### Adjustment of biaxial strain in the (001) plane to set the density of WSiGe (I4mm)

The biaxial strain in the (001) plane is sought at which WSiGe (I4mm) has a density of 10.73 g/cm³, with a tolerance of 0.02 g/cm³. Calculations with SevenNet-l3i5 in SevenNet decide the question. The set of permitted settings is restricted to -0.75, 0, +0.75 and +1.5 %.

Starting at -0.75 %, the result is 11.00 g/cm³.

It is known that stretching a crystal usually lowers its density. With the present value too high, the next run uses +0.75 % and gives 10.73 g/cm³. The result lies within the tolerance, so the search ends here.